At which share of S replaced by Se does CdS (zinc blende) attain a mean nearest-neighbour distance of 2.555 Å (tolerance 0.005 Å)? This is addressed with PBEsol+D3 calculations performed in SIESTA 5.4.2. Calculations are available only at the following settings: 0, 25, 50, 75 and 100 %.

An initial run at 0 % gives 2.507 Å. An extreme setting was tried first. Its result was too low, which leaves only the settings on one side of it. Of these, 50 % is run next and gives 2.540 Å.

Taking the last two results as linear gives about 73 % for the target. The nearest available setting is 75 %, with 2.555 Å. This agrees with the target within the tolerance. The search ends after three runs.